Among 9 crystals of three elements, one with a density of 5.125 g/cm³, within 0.300 g/cm³, is sought. Each candidate gets its own PET-OMat-S calculation in UPET. For guidance, the known mean atomic mass of all candidates:

```
candidate          mean atomic mass (u)
TlAuO2 (R-3m)                    108.34
ScHfAl (P4/nmm)                   83.48
Ta3NbC4 (P4/mmm)                  85.47
Ti2RhRu (P4/mmm)                  74.93
ZrNi2Sn (Heusler)                 81.83
V2Mn2O7 (C2/m)                    29.43
Al2BAs3 (I-4m2)                   48.26
NiCuSn2 (P-3m1)                   89.91
MgZn2S3 (Cmc2_1)                  41.87
```

Guide for the choice: in earlier results for crystals of three elements, mean atomic mass and density mostly rise together, a higher mean atomic mass with a higher density.

First candidate: MgZn2S3, with a density of 3.288 g/cm³.

That is below the target, so the next candidate should have a higher mean atomic mass: Ti2RhRu, whose mean atomic mass is 74.93 u. It gives 8.426 g/cm³.

A linear estimate from the last two results points to a mean atomic mass near 53.69 u. The closest remaining candidate is Al2BAs3, at 48.26 u, which gives 3.969 g/cm³.

Ending the search here. From the results so far and the guiding rule, the wanted crystal should have its mean atomic mass between 48.26 u and 74.93 u. No candidate left untried falls between these values. Closest so far: Al2BAs3 at 3.969 g/cm³.